**Screening crystals that contain calcium for a target volume per atom**

This search aims to find which of 9 crystals that contain calcium reaches a volume per atom of 14.71 Å³, to within 0.40 Å³. The calculations use PBEsol in VASP, one crystal after another.

What is known beforehand is the mean atomic mass of each crystal, listed in the table below.

| candidate | structure | mean atomic mass (u) |
|---|---|---|
| CaMgO2 | P3m1 | 24.1 |
| CaEuBi | I4/mmm | 133.7 |
| CaMoO3 | I4/mcm | 36.8 |
| CaAsCN | R3m | 35.3 |
| CaFe4Sb12 | Im-3 | 101.4 |
| CaSnNCl | R3m | 52.1 |
| SrCaNb2O6 | I-42m | 41.0 |
| Ca2Mg4Te3S3 | C2/m | 54.7 |
| CaF2 | rutile | 26.0 |

Earlier results for crystals that contain calcium offer a useful guide: among them, a higher mean atomic mass mostly goes with a larger volume per atom. That pattern shapes the choice of which candidate to try.

1. First in line is CaEuBi, with a calculated volume per atom of 31.86 Å³.
2. Since the value is above the target, the search moves to a crystal with a lower mean atomic mass, namely CaAsCN (35.3 u), which gives 20.54 Å³.
3. The value lies above the target. A lower mean atomic mass is needed, and CaMgO2, with 24.1 u, gives 14.61 Å³.

This is within the tolerance of the target value, so this crystal is the answer.